Among 13 crystals that contain hafnium, we look for one whose density equals 7.412 g/cm³ within 0.200 g/cm³. VASP 6.6.1 calculates the density at the revTPSS level for one candidate at a time.

The following table gives the mean atomic mass of every candidate.

| candidate | structure | mean atomic mass (u) |
|---|---|---|
| HfTa2NbV2C4 | Pm | 78.32 |
| HfTiPC | P3m1 | 67.34 |
| HfGeO4 | I4_1/amd | 52.52 |
| HfSn3O6 | P4/mmm | 63.06 |
| HfSnO4 | I4_1/amd | 60.20 |
| HfCoNiSi2 | I-4m2 | 70.46 |
| HfS | WC type | 105.28 |
| HfSiO4 | P6_3mc | 45.10 |
| HfSiO4 | I4_1/amd | 45.10 |
| HfSi5N8 | R-3m | 30.78 |
| HfSiO4 | R-3m | 45.10 |
| HfWSi | Ima2 | 130.14 |
| KHf2TiO6 | Amm2 | 53.99 |

Earlier results show a trend within crystals that contain hafnium. A higher mean atomic mass mostly comes with a higher density, which points to the next candidate.

1. Starting with HfSiO4 (I4_1/amd), we obtain 6.913 g/cm³.
2. That is too low, so the next candidate has a higher mean atomic mass: HfGeO4, at 52.52 u. It gives 7.503 g/cm³.

This crystal satisfies the target of 7.412 g/cm³ within the tolerance, and the search closes after two runs.